Target: minimum direct gap of MgS (rock salt) equal to 3.51 eV, within 0.01 eV. The shear strain ε_xy needed is found from PBEsol calculations in the unnamed plane-wave code. No settings other than 0, +0.29, +0.86, +1.14, +1.43, +1.71 and +2 % can be run.

At +0.29 %, 3.66 eV is obtained. Above target. To learn the direction, +1.43 % is tried next: 3.54 eV.

By a straight line through the two latest results, the target lies at about +1.72 %. The run at +1.71 %, nearest to it, gives 3.51 eV. This meets the target of 3.51 eV within the tolerance. No further runs were made.